Calculations with SevenNet 0.13.0 at the SevenNet-0 level are applied to 13 crystals that contain zinc, one at a time, to find a crystal whose formation energy is −2.376 eV/atom within 0.070 eV/atom. For each of the candidates, the mean nearest-neighbour distance has already been calculated in earlier work, and these values are collected in the table below.

| candidate | mean nearest-neighbour distance (Å) |
|---|---|
| Zr2ZnCu3 (P-3m1) | 2.66 |
| MgZn2CdO4 (Pm) | 2.01 |
| ZnGaAgSe3 (Cm) | 2.48 |
| ZnCuO2 (F-43m) | 1.98 |
| Zn2PHS5 (P-1) | 1.96 |
| ZnHgF4 (I4_1/amd) | 2.26 |
| MgZn2O3 (C222_1) | 2.00 |
| Th2Zn (I4/mcm) | 3.06 |
| ZnCo3C (Pm-3m) | 2.02 |
| MgZn2CdS4 (P3m1) | 2.40 |
| Na2MnZnSb2 (P-4m2) | 2.95 |
| ZnBe3O4 (Amm2) | 1.67 |
| ZnNi3B (Pm-3m) | 2.07 |

Among crystals that contain zinc, earlier results indicate that a larger mean nearest-neighbour distance mostly goes together with a higher formation energy, which served as a guide in selecting the next candidate. The first candidate is ZnCuO2, whose formation energy comes out as −0.930 eV/atom. The value lies above the target, which points to a candidate whose mean nearest-neighbour distance is smaller. For ZnBe3O4, with 1.67 Å, the result is −2.351 eV/atom. As this result meets the target within the tolerance, this crystal is the one being looked for, and the search was complete after two runs.